Using PET-OMAD-S in UPET 0.3.1, we look for the biaxial strain in the (010) plane at which V2SeS (Pmmn) reaches a volume per atom of 13.827 Å³, allowing 0.030 Å³ either way. Runs can only be done at the following settings: -1.6, -0.8, 0, +0.8 and +1.6 %.

We start at 0 % and get 14.032 Å³. So far the result is too high. The physics helps here: stretching a crystal usually gives it more volume. Following that, we go to -0.8 %, which gives 13.885 Å³. The last step went the right way but not far enough, so we go further, to -1.6 %. It gives 13.740 Å³. So the target of 13.827 Å³ is bracketed by two neighbouring settings, -1.6 % and -0.8 %, without either being close enough. The closest result is 13.885 Å³, for -0.8 %. A linear estimate between the two puts the crossing at about -1.12 %.